Calculations with PET-MAD-S 1.6 in UPET were run on 9 crystals that contain gold, one at a time, to find one whose elastic constant C13 reached 60 GPa within 2 GPa. For each candidate the formation energy had been calculated before. The table gives these values.

| candidate | structure | formation energy (eV/atom) |
|---|---|---|
| Mg2AuN | R3m | -0.7064 |
| CuAu2Sn3 | P6_3/mmc | -0.0872 |
| CdAu4 | R-3m | -0.0382 |
| NaAuAs | P6_3/mmc | -0.3724 |
| AgAu3Se2 | R-3m | 0.0819 |
| In2CuAu | P-3m1 | -0.1448 |
| Cu3AuSn4 | P-3m1 | -0.0225 |
| Cu3Ag3Au2 | P4mm | -0.0014 |
| InAu5 | R32 | -0.0784 |

The next candidate was chosen using earlier results for crystals that contain gold, in which a higher formation energy mostly came with a higher elastic constant C13.

Run 1 was on Cu3Ag3Au2. The elastic constant C13 came to 93 GPa.

The last result was above the target. Next was NaAuAs, chosen for its lower formation energy of -0.3724 eV/atom, and it gave 14 GPa.

A straight line through the last two results put the target at a formation energy of about -0.1564 eV/atom. Of those left, In2CuAu came nearest (-0.1448 eV/atom) and gave 60 GPa.

The value fell within the tolerance, so the search ended with this crystal.